Which of these 13 crystals that contain tungsten has a Debye temperature of 522 K, within 10 K? I answered this with r2SCAN calculations in the unnamed code, one candidate after another.

I already have the mean atomic mass for all candidates, as follows.

```
candidate  structure  mean atomic mass (u)
NbW3          P4/mmm                 161.1
TiAlIrW        F-43m                 112.7
WN           WC type                  98.9
WMo2C3         P-6m2                  68.6
TaRuWMo        F-43m                 140.5
Al5CuRuW      P4/mmm                  60.4
CuIrWMo         Pmm2                 133.9
SrMnWO6         P312                  46.9
W2MoC3         P-6m2                  83.3
VWC2            Pmm2                  64.7
TaWC            P3m1                 125.6
WSi2          P6_422                  80.0
W2N            P-31m                 127.2
```

Earlier results for crystals that contain tungsten show that those with a higher mean atomic mass mostly have a lower Debye temperature. I use this to guide the choice. The first run, on NbW3, gives 364 K. Too low, so I move to a lower mean atomic mass and pick TiAlIrW (112.7 u). The result is 350 K. The rule of thumb fails for TiAlIrW: the result moved away from the target. Clearly the mean atomic mass is not all that matters. I keep searching. To bring the value up I go to a lower mean atomic mass: VWC2 at 64.7 u gives 654 K. Going by a straight line through the last two results, the target lies near a mean atomic mass of 85.5 u. The closest remaining candidate is W2MoC3, at 83.3 u, which gives 689 K. Against the rule of thumb, W2MoC3 takes the value further from the target. So the mean atomic mass is not the only factor, and the search continues. To bring the value down I go to a higher mean atomic mass: WN at 98.9 u gives 516 K. So this is the one, found after five runs.